Using GFN1-xTB in tblite, we look for the biaxial strain in the (001) plane at which TaW7 (C2/m) has a density of 18.67 g/cm³, give or take 0.03 g/cm³. Only the settings -2.25, -1.5, -0.75 and 0 % can be used for runs.

At -0.75 %, the first calculation gives 18.42 g/cm³. So far the result is too low, and stretching a crystal usually lowers its density. The search therefore moves to -2.25 %, on the side that corrects this, and obtains 18.72 g/cm³.

Since the results at -2.25 % and -0.75 % bracket the target, we try -1.5 %, which lies between them, and get 18.58 g/cm³. At this point the search has run out of settings to try. The results for -2.25 % and -1.5 %, which sit next to each other, lie on either side of 18.67 g/cm³, but both fall outside the tolerance. We report -2.25 % as the closest, with 18.72 g/cm³, and note that linear interpolation would place the target near -1.98 %.